We look for a crystal with a density of 3.6 g/cm³, allowing 0.2 g/cm³. There are 10 candidates, all crystals that contain nitrogen. The calculations use TPSS in VASP, one candidate at a time.

Each candidate's mean atomic mass is known in advance. It is given below.

<table>
<tr><th>candidate</th><th>structure</th><th>mean atomic mass (u)</th></tr>
<tr><td>GaInAsN</td><td>P3m1</td><td>68.37</td></tr>
<tr><td>Hf2SiN4</td><td>P-3m1</td><td>63.01</td></tr>
<tr><td>InBN2</td><td>P3m1</td><td>38.41</td></tr>
<tr><td>ZrMoN2</td><td>P-6</td><td>53.80</td></tr>
<tr><td>In3AsPN</td><td>Cm</td><td>77.39</td></tr>
<tr><td>Sc3GaN4</td><td>R-3m</td><td>32.58</td></tr>
<tr><td>WMoN2</td><td>P-3m1</td><td>76.95</td></tr>
<tr><td>GaAlN2</td><td>P4/nmm</td><td>31.18</td></tr>
<tr><td>Hf3Nb2SiN6</td><td>P-3m1</td><td>69.45</td></tr>
<tr><td>BN</td><td>zinc blende</td><td>12.41</td></tr>
</table>

Earlier results for crystals that contain nitrogen show that a higher mean atomic mass mostly goes with a higher density. We use this to choose. We begin with WMoN2 and get 12.6 g/cm³. Above the target. The next candidate, BN, has a lower mean atomic mass of 12.41 u. It gives 3.5 g/cm³. This crystal fits. The search stops here.